The aim here is to find the biaxial strain in the (001) plane at which GaInAsP (Cm) has a density of 5.029 g/cm³, within 0.007 g/cm³. The density was calculated with PBEsol+D3 in SIESTA. The setting can take only the values -2.25, -1.5, -0.75 and 0 %, and no other values were available for the calculations.

Starting at -1.5 %, we obtain 5.118 g/cm³.

Our value is too high. We know that stretching a crystal usually lowers its density, so the next setting to try is 0 %, and it yields 5.030 g/cm³.

With this, the target of 5.029 g/cm³ is met within the tolerance, and the search is finished after two runs.